I looked for the pressure at which the Fermi velocity of AlRh (CsCl type) reaches 6.114 ×10⁵ m/s, within 0.020 ×10⁵ m/s, by calculating it with WC in FLEUR. The crystal structures had been relaxed with r2SCAN before these calculations. Only 0, 3, 6 and 12 GPa can be used as settings.

At 0 GPa, the first calculation yields 5.673 ×10⁵ m/s.

The value from the first run, taken at an end of the range, was too low. The settings left to try all lie on the same side of it. Of these, 6 GPa is next, with a result of 5.908 ×10⁵ m/s.

A linear estimate from the last two points gives about 11.3 GPa, so I chose the nearest available setting, 12 GPa. This yields 6.122 ×10⁵ m/s.

The value is within the tolerance, so the search was complete after three runs.